At which pressure does the minimum direct gap of ZnSnO2 (P4mm) come to 1.36 eV, within 0.03 eV? Calculations with PBE, run in PySCF, are used to settle this. Before these calculations, the crystal structures had been relaxed with a different method, rev-vdW-DF2. Runs are possible only at the following settings: 0, 2, 4 and 6 GPa.

The initial run is made at 0 GPa and returns 1.92 eV.

With the starting setting at the edge of what is available and its result above the target, the search can only proceed in one direction. It moves to 2 GPa, where the calculation returns 1.63 eV.

The linear estimate from the last two runs is about 3.9 GPa. Taking the nearest available setting, 4 GPa, the calculation gives 1.44 eV.

Continuing in the same direction, which proved correct but insufficient, the run at 6 GPa yields 1.30 eV.

No available setting meets the tolerance. The target of 1.36 eV lies between the results of the neighbouring settings 4 GPa and 6 GPa, but both miss it by too much. Of the two, 6 GPa comes closest with 1.30 eV, and linear interpolation places the target at roughly 5.1 GPa.

For reference, the runs described so far are listed below in the order in which they were performed.

| pressure (GPa) | minimum direct gap (eV) |
|---|---|
| 0 | 1.92 |
| 2 | 1.63 |
| 4 | 1.44 |
| 6 | 1.30 |